### Biaxial strain in the (100) plane required for a target effective hole mass in ScAl3N4 (Cm)

Calculations with vdW-DF2 in SIESTA were used to find the biaxial strain in the (100) plane at which the effective hole mass of ScAl3N4 (Cm) came to 3.06 mₑ, to within 0.08 mₑ. Before these calculations, all structures had been relaxed with r2SCAN. Runs were available for -1, 0, +1 and +2 %, and only for these.

The run at 0 % came first and yielded 2.86 mₑ. Since the result was too low and a single run gave no direction, a second run followed at +1 %. The result was 2.55 mₑ.

The straight line through the last two points crossed the target at about -0.6 %. At -1 %, the nearest setting, the result was 3.25 mₑ. The search ended without a setting within the tolerance. Settings -1 % and 0 %, which were neighbours, gave results on either side of 3.06 mₑ. -1 % came closest with 3.25 mₑ. Linear interpolation between them placed the target at about -0.5 %.